# Finding a wanted bulk modulus among crystals that contain aluminium

Which of 11 crystals that contain aluminium has a bulk modulus of 134.3 GPa, within 5.0 GPa? Each candidate is calculated in turn. The calculations use PET-OMat-S in UPET.

Each candidate already has a calculated volume per atom. The values are as follows.

```
candidate    structure  volume per atom (Å³)
AlAs              Pa-3                  21.6
Al3NiCuRu         P3m1                  13.0
Al9CoNi5            R3                  13.8
Al10CoW            R-3                  15.1
Al2CoNi2Pt        P4mm                  12.4
Al6NiRh2Ru3       Cmmm                  13.3
Al5Cu4Ag            Cm                  14.8
Mn2Al2GaSi        P4mm                  14.5
AlInAs2           P3m1                  26.5
Al3FeCo4         Im-3m                  11.5
AlCoNiIr         F-43m                  12.5
```

Among crystals that contain aluminium, a larger volume per atom mostly goes with a lower bulk modulus. Earlier results show this. The choice of candidate follows from it.

1. First candidate: Al10CoW. The calculation gives 115.2 GPa.
2. The result is too low. Next comes Al6NiRh2Ru3, with a smaller volume per atom of 13.3 Å³. Its value is 184.2 GPa.
3. A straight line through the last two results puts the target at a volume per atom of about 14.6 Å³. Of the remaining candidates, Mn2Al2GaSi comes nearest, at 14.5 Å³. It gives 121.3 GPa.
4. Too low. The next pick is Al9CoNi5, whose volume per atom is smaller, at 13.8 Å³. The result is 132.8 GPa.

That is the crystal looked for. No further candidates are needed.